Screening crystals that contain oxygen by maximum instantaneous d-shell moment

Among 13 crystals that contain oxygen, we look for one with a maximum instantaneous d-shell moment of 3.778 μB, to within 0.100 μB. Each candidate is calculated in turn with PBEsol+DMFT, using w2dynamics. Before these calculations, the structures had been relaxed with a different method, r2SCAN. The calculations assume a paramagnet at 600 K.

From earlier calculations we already know the maximum lasting d-shell moment of every candidate. They are collected here.

```json
[
  {"candidate": "SrCu3O4", "structure": "P4/mmm", "max. lasting moment of a d shell (μB)": 0.8},
  {"candidate": "TiGaO3", "structure": "R3c", "max. lasting moment of a d shell (μB)": 1.0},
  {"candidate": "CrWPO", "structure": "P4/nmm", "max. lasting moment of a d shell (μB)": 3.4},
  {"candidate": "Nb4O5", "structure": "P4_2/nmc", "max. lasting moment of a d shell (μB)": 0.1},
  {"candidate": "HfTiO", "structure": "P2/c", "max. lasting moment of a d shell (μB)": 0.1},
  {"candidate": "LaFeO3", "structure": "R-3c", "max. lasting moment of a d shell (μB)": 4.6},
  {"candidate": "RuSiO4", "structure": "Cmmm", "max. lasting moment of a d shell (μB)": 0.9},
  {"candidate": "NiCuO2", "structure": "I4_122", "max. lasting moment of a d shell (μB)": 1.8},
  {"candidate": "Ca2TaFeO6", "structure": "P4/mmm", "max. lasting moment of a d shell (μB)": 4.6},
  {"candidate": "NbO2", "structure": "fluorite", "max. lasting moment of a d shell (μB)": 0.9},
  {"candidate": "SrNiO3", "structure": "P6_3/mmc", "max. lasting moment of a d shell (μB)": 0.0},
  {"candidate": "VO2", "structure": "rutile", "max. lasting moment of a d shell (μB)": 0.6},
  {"candidate": "SrFeO2", "structure": "P4/mmm", "max. lasting moment of a d shell (μB)": 3.8}
]
```

Earlier results for crystals that contain oxygen show that those with a larger maximum lasting d-shell moment mostly have a larger maximum instantaneous d-shell moment, and this guides the choice. First we calculate NbO2 and obtain 1.481 μB. We are below the target, so we move to a larger maximum lasting d-shell moment and take SrFeO2 (3.8 μB). The result is 3.843 μB. The search is complete after two runs, since this crystal meets the requirement.